Which of 10 crystals of space group P4mm that contain oxygen has a band gap of 0.882 eV, within 0.080 eV? We calculate the band gap one candidate at a time with rev-vdW-DF2 in CP2K. Below is the mean nearest-neighbour distance of each candidate, as found in earlier calculations.

| candidate | mean nearest-neighbour distance (Å) |
|---|---|
| CdSnO2 | 2.2481 |
| BaTiO3 | 2.1003 |
| CuSnO2 | 2.0526 |
| SrTiO3 | 2.1042 |
| CdSn3O4 | 2.2568 |
| CuSn3O4 | 2.1631 |
| V2TeI2O | 2.5377 |
| PbTiO3 | 2.0181 |
| CaTiO3 | 1.9980 |
| ZrTiPb2O6 | 2.0594 |

Earlier results for crystals of space group P4mm that contain oxygen show that those with a larger mean nearest-neighbour distance mostly have a smaller band gap, which helps choose where to look next.

The first candidate is ZrTiPb2O6, and its band gap comes out as 2.526 eV. The value lies above the target, and CdSn3O4, whose mean nearest-neighbour distance of 2.2568 Å is larger, is tried next. The result is 0.794 eV. From a straight line through the last two results, the target lies at a mean nearest-neighbour distance of about 2.2468 Å. The best match left is CdSnO2, with 2.2481 Å, and it gives 0.924 eV. That fits the target of 0.882 eV, so this crystal is the answer.